The task was to find the biaxial strain in the (010) plane that brought the density of WSnO5 (Amm2) to 6.23 g/cm³, within 0.02 g/cm³. Calculations were done with MACE-MPA-0 in MACE 0.3.16. Runs were possible only at -2, -1, 0, +1 and +2 %.

Starting at +1 %, we obtained 6.17 g/cm³. Because stretching a crystal usually lowers its density, and the value so far was too low, we moved to 0 %. It gave 6.26 g/cm³. The target of 6.23 g/cm³ fell between the results of two adjacent settings, 0 % and +1 %. Neither was within the tolerance, so the search found no setting. The closest result, 6.26 g/cm³, came from 0 %. A linear estimate placed the target near +0.3 %.